Setting the lattice parameter b of Ni4Pd (R-3m) by adjusting the share of Pd replaced by Pt

I ask at which share of Pd replaced by Pt the lattice parameter b of Ni4Pd (R-3m) reaches 2.613 Å, within 0.001 Å, and answer this with PBE calculations in the unnamed code. Only the settings 0, 33.3, 66.7 and 100 % could be computed, so the answer has to be chosen from among them.

I begin at 0 %, where I find 2.587 Å.

I began at an extreme of the setting range and obtained a value below the target. That left settings on one side only, and I continued with 33.3 %, which yielded 2.595 Å.

The last step helped but did not go far enough. A run further on, at 66.7 %, yields 2.604 Å.

The last step went in the right direction but not far enough, so I continue to 100 %. This gives 2.613 Å.

This is close enough to 2.613 Å to meet the tolerance, and I stopped there.

All calculations described above appear in the following table, in the order they were made.

| share replaced (%) | b (Å) |
|---|---|
| 0 | 2.587 |
| 33.3 | 2.595 |
| 66.7 | 2.604 |
| 100 | 2.613 |